### Searching crystals of four elements for a chosen maximum zone-centre phonon frequency without LO shift

We looked among 12 crystals of four elements for one whose maximum zone-centre phonon frequency without LO shift came to 290 cm⁻¹, within 20 cm⁻¹, calculating one candidate after another with WC in SIESTA 5.4.2.

Below are the candidates together with their bulk modulus, as found in earlier calculations.

```
candidate,structure,bulk modulus (GPa)
SrCaAsBr,P4/mmm,41.8
CsPbBr2Cl,P4/mmm,23.7
ZnAlPSe,R3m,73.2
LiAgSnSb2,P-4m2,47.8
CdHgSeS,P3m1,58.6
ZnAlSbSe,R3m,54.3
K2ZnCdBi2,P-6m2,22.3
SrCaPBr,P4/mmm,42.8
Sr2ZrPbO6,P4/mmm,141.2
Mg2HgTe2Se,P3m1,41.5
BaSrPb2O6,Fm-3m,111.2
ZnHgTeSe,P3m1,51.6
```

Previous calculations on crystals of four elements had shown a tendency for the maximum zone-centre phonon frequency without LO shift to be higher when the bulk modulus was higher. That tendency guided which candidate came next.

The first candidate was BaSrPb2O6, with a maximum zone-centre phonon frequency without LO shift of 671 cm⁻¹. Since the value was above the target, LiAgSnSb2 was tried next, with a lower bulk modulus of 47.8 GPa. The result was 276 cm⁻¹. The match was close enough to 290 cm⁻¹, and the search among the crystals ended with this one.